## PdIr3SiGe (Pmma): finding the pressure for a given mean nearest-neighbour distance

Task: determine the pressure for which the mean nearest-neighbour distance of PdIr3SiGe (Pmma) equals 2.4669 Å to within 0.0010 Å, using PET-OMAD-S calculations in UPET 0.3.1. We may carry out runs at 0, 3, 6, 9 and 12 GPa and at no intermediate or additional settings.

Run 1 at 0 GPa: 2.4703 Å. The value so far is too high. Since pressure usually brings the atoms closer together, the next setting to try is 3 GPa, which gives 2.4633 Å. Neither 0 GPa nor 3 GPa gives a result within the tolerance, although the target of 2.4669 Å lies between them and no setting exists in between. The closest result is that of 0 GPa, namely 2.4703 Å. A straight line through the two results meets the target at about 1.5 GPa.